Target: a density of 6.84 g/cm³ for Ba3Ti2TaO9 (P4/mmm), within 0.01 g/cm³. Variable: strain along [110] under uniaxial stress. Method: MACE-MPA-0 in MACE 0.3.16. The calculations can be done at -3, -1.5, 0, +1.5 and +3 % and at no other setting.

At 0 %, the first run gives 6.75 g/cm³.

Because stretching a crystal usually lowers its density and the current value is too low, the next setting to try is -1.5 %. This yields 6.80 g/cm³.

By a linear estimate the target lies near -2.7 %. The nearest setting available is -3 %. Result: 6.84 g/cm³.

The result is close enough to the target 6.84 g/cm³. No further run is needed.